Finding the strain along [0001] under uniaxial stress that gives Cu2TeSe (P-6m2) the wanted Fermi velocity

To find out at which strain along [0001] under uniaxial stress the Fermi velocity of Cu2TeSe (P-6m2) equals 6.868 ×10⁵ m/s within 0.001 ×10⁵ m/s, a series of LDA runs was made in SIESTA 5.4.2. The available runs cover -1.6, -0.8, 0, +0.8 and +1.6 %, and nothing in between or beyond.

The search begins at 0 %, with a result of 6.851 ×10⁵ m/s. Too low so far. To see which way the value moves, we add a run at +0.8 %, which gives 6.828 ×10⁵ m/s. A linear estimate from the last two runs points to about −0.59 %. We use −0.8 %, the closest setting available, and get 6.865 ×10⁵ m/s. The last step went the right way but not far enough, so the next run goes further, to −1.6 %. It gives 6.868 ×10⁵ m/s. It is within the tolerance, so the search is done after four runs.